Among 16 crystals that contain strontium, the aim is one with a formation energy of −0.52 eV/atom, within 0.10 eV/atom. Candidates are calculated one after another with PBE in SIESTA 5.4.2.

Each candidate's mean atomic mass is known beforehand and listed here.

| candidate | structure | mean atomic mass (u) |
|---|---|---|
| SrCaRe2Bi4 | P4mm | 167.0 |
| SrLi4S2Br2 | P4/mmm | 37.7 |
| Sr2TaAlO6 | P4/mmm | 47.9 |
| Sr3Hg2 | P4/mbm | 132.8 |
| Sr2Ca2Bi2O | Imm2 | 98.5 |
| BaSrAsI | R3m | 106.7 |
| Sr2CuWO6 | Fm-3m | 51.9 |
| SrIn2SbP | P6_3mc | 94.0 |
| SrSn2PbO6 | P4/mmm | 62.8 |
| SrAl2SnO6 | R32 | 35.6 |
| Sr2RuS2O2 | I4/mmm | 53.2 |
| Sr2GeTe3 | P-3m1 | 105.1 |
| SrN2 | I4/mmm | 38.5 |
| SrCaTi2O6 | Fm-3m | 31.9 |
| BaSrTi2O6 | Fm-3m | 41.7 |
| Ba2SrNb3O9 | P-3m1 | 52.3 |

Among crystals that contain strontium, a higher mean atomic mass has mostly gone with a higher formation energy in earlier results. That guided the choice here.

For SrN2, the first candidate, the result is −0.73 eV/atom.

Too low. I moved to a higher mean atomic mass with Sr2TaAlO6 (47.9 u), which gives −3.22 eV/atom.

Against the rule of thumb, Sr2TaAlO6 moved the value away from the target. The mean atomic mass evidently does not decide alone. I continued from there. Since the value is too low, the next choice is Sr3Hg2, whose mean atomic mass is higher at 132.8 u. The result is −0.46 eV/atom.

The result for Sr3Hg2, −0.46 eV/atom, meets the target of −0.52 eV/atom. That took three runs.